To find an electron affinity of 4.077 eV, within 0.040 eV, among 8 films that contain gallium, we evaluate the candidates one at a time with r2SCAN in the unnamed code. Previous calculations fix the band gap of every candidate. The table below gathers these results.

```
candidate,crystal structure,film,band gap (eV)
AlGa2In2Sb5(11-20),R3m,6.8 Å,0.356
Ga3In3Sb2As4(010),Cm,12.8 Å,0.786
AlGaIn4As6(010),Cm,6.3 Å,0.767
Ga2SbAs(11-20),–,"8 Å, As at the surface",1.044
GaInO3(001),C2/m,11.8 Å,1.096
Ga2In2Te5S(010),Cm,8.3 Å,1.639
Al4GaAsP4(11-20),R3m,3.9 Å,2.505
AlGa4P5(11-20),R3m,5.8 Å,0.730
```

For films that contain gallium, earlier results link a larger band gap to a smaller electron affinity in most cases, and the search relies on this link.

The search starts with Ga3In3Sb2As4(010), whose electron affinity comes out at 3.992 eV. That is too low, so the next candidate has a smaller band gap: AlGa4P5(11-20), at 0.730 eV. It gives 4.988 eV. Too high, so we pick a crystal with a larger band gap. The choice is AlGaIn4As6(010), at 0.767 eV, which gives 4.313 eV. The search finds no crystal that meets the target. Its rule and the data collected so far limit the band gap of the wanted crystal to the range from 0.767 eV to 0.786 eV, but the list of untried candidates contains none in that range. Ga3In3Sb2As4(010) gives the nearest value, 3.992 eV.